**Biaxial strain in the (100) plane as a control parameter for the strain normal to the plane of Ag2AuBi2 (Cmce)**

At which biaxial strain in the (100) plane does the strain normal to the plane of Ag2AuBi2 (Cmce) reach -3.14 %, within 0.30 %? This section answers the question with r2SCAN calculations in VASP 6.6.1. Calculations are available only at -2.4, -1.2, +1.2 and +2.4 %.

The search starts at -1.2 %, where the result is 1.27 %. So far the value is too high. It is known that a crystal that is stretched in a plane usually gets thinner across it. The next run accordingly used +2.4 % and obtained -3.21 %. This lies within the tolerance, and the search ends after two runs.